Adjusting share of Te replaced by S to reach a chosen band gap in AgInTe2 (I-42d)

Task: set the share of Te replaced by S so that the band gap of AgInTe2 (I-42d) is 0.71 eV, within 0.01 eV. Method: r2SCAN. Program: GPAW 26.7.0. Only the settings 0, 25, 50, 75 and 100 % can be computed.

Run 1 is at 25 %. It gives 0.57 eV. Below the target. One point gives no direction. Second run at 50 %: 0.66 eV.

Drawing a straight line through the last two results points to about 64 %. The next run is at 75 %, the nearest possible. It gives 0.71 eV. This matches 0.71 eV within the tolerance. The search stops after three runs.